# A search of crystals that contain silicon for a given elastic constant C12

Among 12 crystals that contain silicon, one with an elastic constant C12 of 154 GPa, within 5 GPa, is sought. Calculations use PET-MAD-S 1.6 in UPET, one candidate per run.

For each candidate, the volume per atom is available from earlier calculations. The values are as follows.

```
candidate,volume per atom (Å³)
NiSi (P2_13),11.169
HfSi2C3 (P3m1),12.155
Zr3Si3N8 (R-3m),11.059
BaAl4Si3 (P4/mmm),21.396
NbVSiC (R3m),12.758
Si3Ge2Sn (P3m1),23.188
TiNbSi2 (P-6m2),15.472
SiSn2C5 (P3m1),12.255
BaHfSiCl (R3m),26.632
SiSn2Pb (P-4m2),32.552
Li6WSiS8 (P-42m),26.605
TiVSi2 (R-3m),15.216
```

Earlier results for crystals that contain silicon show that those with a larger volume per atom mostly have a lower elastic constant C12. This guides the choice of the next candidate.

Candidate one, Zr3Si3N8, yields 170 GPa. The value is too high. SiSn2C5, whose volume per atom is larger at 12.255 Å³, gives 155 GPa. The target is met within the tolerance, and this crystal ends the search.